Screening of crystals that contain tungsten for a target formation energy

Among 15 crystals that contain tungsten, a crystal with a formation energy of 0.432 eV/atom, within 0.100 eV/atom, is sought. Candidates are calculated one after the other with PBEsol in GPAW 26.7.0.

For each candidate, the volume per atom has been determined in earlier calculations. These values are collected in the table below.

| candidate | structure | volume per atom (Å³) |
|---|---|---|
| Al3W | I4/mmm | 14.960 |
| WMoO6 | P2_1 | 13.938 |
| NbWSi4 | P4/mmm | 13.910 |
| WSn2 | P6_222 | 19.100 |
| LaAgW2O8 | C2/m | 13.598 |
| ZrTi2WSi4 | Pmmm | 15.006 |
| WS2 | P2_1/c | 16.729 |
| WS3 | ReO3 type | 24.968 |
| Cd2RhW | Heusler | 16.493 |
| WB | Cmcm | 10.268 |
| Na4WMoO8 | F-43m | 13.424 |
| CaMgW2Se8 | I-4 | 26.028 |
| Ti2NbWO8 | Immm | 10.880 |
| RuWO4 | Cmmm | 10.690 |
| WMoAs2P2 | Cm | 15.604 |

Among crystals that contain tungsten, a larger volume per atom has mostly been found together with a higher formation energy in earlier results. The choice of the next candidate is guided by this. A first calculation was made for NbWSi4, giving −0.509 eV/atom. To bring the result up, a candidate with a larger volume per atom is needed. The next calculation is for WSn2, with a volume per atom of 19.100 Å³, and gives 0.405 eV/atom. The result matches the target, 0.432 eV/atom, and this crystal is accepted. The search is completed after two runs.